# Finding the biaxial strain in the (0001) plane that gives MgGeN2 (P3m1) a prescribed minimum direct gap

At what biaxial strain in the (0001) plane does the minimum direct gap of MgGeN2 (P3m1) come to 0.331 eV? A result within 0.010 eV is accepted, and each run is made with PBEsol in VASP. Calculations can be carried out at the following settings only: -2.25, -1.5, -0.75 and 0 %.

The search is begun at 0 %, where 0.191 eV is found. A result that is too low was obtained at the extreme setting used first. Hence only the settings on the remaining side need be considered. With -1.5 %, the value 0.332 eV is found. With 0.332 eV at -1.5 %, the result lies within the tolerance, and the search is ended after two runs.